Calculations with PBEsol in VASP 6.6.1 were used to determine the pressure at which the lattice parameter c of Sn3Te2Se (P-3m1) reaches 10.605 Å, within 0.030 Å. No settings other than 0, 2, 4 and 8 GPa were considered in the calculations.

The value obtained in the first run, at 0 GPa, is 10.655 Å.

The next run used 2 GPa, which gave 10.512 Å. This setting was chosen on the side indicated by physics, since pressure usually shortens the lattice parameters and the preceding value was too high.

The closest result, 10.655 Å, was obtained with 0 GPa, but it lies outside the tolerance, as does the result for the other neighbouring setting. Of the two settings, 0 GPa and 2 GPa, neither reaches 10.605 Å, which lies between their results. Linear interpolation gives about 0.7 GPa.